**The biaxial strain in the (11-20) plane at which MgZnTe2 (P3m1) reaches a given mean nearest-neighbour distance**

The question here is what biaxial strain in the (11-20) plane brings the mean nearest-neighbour distance of MgZnTe2 (P3m1) to 2.6919 Å, within 0.0030 Å. Runs with PBEsol in VASP 6.6.1 are used to find it. The settings covered by the runs are 0, +1.5, +3 and +4.5 %. No other settings can be checked with this data.

The first setting tried is 0 %, and the result is 2.6717 Å.
Because stretching a crystal usually moves its atoms apart, a value that is too low tells us which side to search next. The next setting is +3 %, with a result of 2.7023 Å.
Following a straight line through the two most recent runs, the target would be met at roughly +2.0 %. At +1.5 %, the nearest setting, the result is 2.6860 Å.
The search ends without a match. Of the available settings, +1.5 % and +3 % are neighbours, and their results fall on either side of 2.6919 Å. Neither lies within the tolerance. The nearer one is +1.5 %, at 2.6860 Å. Interpolating linearly between them gives about +2.0 % for the target.

The runs described above are summarised in the table below, in the order in which they were performed.

| strain (%) | mean nearest-neighbour distance (Å) |
|---|---|
| 0 | 2.6717 |
| 3 | 2.7023 |
| 1.5 | 2.6860 |